## Looking through crystals of four elements for a set value of mean nearest-neighbour distance

Among 12 crystals of four elements, we look for one with a mean nearest-neighbour distance of 1.8994 Å, to within 0.0400 Å. Each candidate is calculated in turn, with MACE-MPA-0 in MACE. The table below gives the mean atomic mass of each candidate, which is known beforehand.

```
candidate,structure,mean atomic mass (u)
Pt3IrSi2Ge2,Pm,122.36
Hf2GeSnO8,Cmm2,56.36
BiSb2As5Te6,Pm,113.77
RbSn2P3O12,R-3,33.77
Si2Ge3SnN8,C2,36.06
ZrTi5CrN7,I4mm,34.33
NaLaZr2O6,Cm,44.03
AlIn2AuSb4,P-4m2,117.58
Ca6SnPbO2,Fm-3m,59.84
Ba2SrHf3O9,P4/mmm,69.45
Gd3YCu2O8,Amm2,58.27
ZrSiSn2O8,Cmm2,40.39
```

We can use a trend from earlier results. For crystals of four elements, the mean nearest-neighbour distance is mostly larger where the mean atomic mass is higher.

We begin with Si2Ge3SnN8, which gives 1.7981 Å. Since the result is below the target, we pick NaLaZr2O6, with a higher mean atomic mass of 44.03 u. Result: 2.1381 Å. By a linear estimate, the target should sit at a mean atomic mass near 38.43 u. So we try ZrSiSn2O8, whose mean atomic mass of 40.39 u is closest, and obtain 1.9250 Å. So this is the crystal we wanted, and the search ends here.